Runs in CP2K with PBEsol are used to find the pressure at which the density of ZrTaNb4N6 (C2/m) comes to 9.43 g/cm³, to within 0.01 g/cm³. Calculations are limited to 0, 2.5, 5 and 7.5 GPa.

At 0 GPa, the first calculation gives 9.29 g/cm³. 5 GPa is tried next because the value so far is too low and pressure raises the density. The result is 9.44 g/cm³. That meets the target of 9.43 g/cm³ within the tolerance, so no further runs are needed.